# Selecting from crystals that contain aluminium by Debye temperature

The task is to find, among 12 crystals that contain aluminium, a crystal whose Debye temperature is 499.9 K to within 9.0 K. Candidates are computed one by one with PET-OMat-S in UPET.

The following table collects the volume per atom of the candidates, as found in earlier calculations.

\begin{tabular}{lr}
\hline
candidate & volume per atom (Å³) \\
\hline
MnAlInNi (P4/mmm) & 14.408 \\
Al5Sb4P (R3m) & 28.233 \\
AlGaPN (Pmm2) & 15.493 \\
Al6Pt6W (Cm) & 16.339 \\
TaAlCoIr (P4mm) & 13.956 \\
Al4NiCu2Ag (Pmmm) & 13.763 \\
Al2Ni2Ag (R-3m) & 13.848 \\
TiAlWC (P-3m1) & 13.743 \\
AlGa5Sb3As2P (Pm) & 26.266 \\
AlCdSbS (R3m) & 28.127 \\
AlIn2AsP2 (I-4m2) & 25.313 \\
AlCu2Ag (P2/m) & 14.143 \\
\hline
\end{tabular}

Earlier results for crystals that contain aluminium show that those with a larger volume per atom mostly have a lower Debye temperature. This guides the choice of the next candidate.

Our first choice is AlIn2AsP2. Its Debye temperature is 312.4 K.

Too low. The next candidate, Al4NiCu2Ag, has a smaller volume per atom (13.763 Å³) and gives 328.8 K.

To bring the value up, we pick TiAlWC, whose volume per atom of 13.743 Å³ is smaller. This yields 502.0 K.

That matches 499.9 K within the tolerance, so this crystal is the one sought, found after three runs.